At which biaxial strain in the (0001) plane does Zn5TeC2 (P-62m) have a minimum optical phonon frequency of 47.6 cm⁻¹, within 0.6 cm⁻¹? This is determined with PBE calculations in GPAW 26.7.0. Runs are possible only at -3, -2, -1 and 0 %.

Run 1 is at 0 %: 41.2 cm⁻¹.

The opening run at the end of the available range fell short of the target. With one side excluded, -2 % is tried next. It gives 50.3 cm⁻¹.

A straight line through the last two runs reaches the target near -1.4 %. The nearest available setting, -1 %, gives 47.4 cm⁻¹.

The result lies within the tolerance, and no further runs are needed.